Goal: find the strain along [100] under uniaxial stress at which the uniaxial stress of Si2GeO6 (C2) reaches 0.9 GPa, within 0.1 GPa. We run rigid-ion Morse calculations in LAMMPS. The only settings we can calculate are -1.5, -0.75, +0.75 and +1.5 %.

At -1.5 % the calculation returns -0.9 GPa. The value so far is too low. Since more stretching needs more tensile stress, the next run moves to -0.75 %, which gives -0.5 GPa. The linear estimate from the last two runs points to +1.87 %. We run at +1.5 %, the closest setting we have, and get 0.8 GPa. The result falls within the tolerance, and the search ends.